This workflow looks for the strain along [100] under uniaxial stress that brings the volume per atom of Ta10Si3Ge3 (Fmm2) to 16.210 Å³, allowing a deviation of 0.008 Å³, and answers the question with MACE-MPA-0 calculations in MACE 0.3.16. Runs are possible only at the following settings: 0, +0.8, +1.6 and +2.4 %.

The search begins at 0 %, where the calculation gives 16.162 Å³. The value obtained so far is too low. Because stretching a crystal usually gives it more volume, the search moves to +0.8 %, which gives 16.213 Å³.

This meets the target of 16.210 Å³: at +0.8 % the value is 16.213 Å³, after two runs in total. The runs, when interpolated, put the setting for exactly 16.210 Å³ at roughly +0.753 %.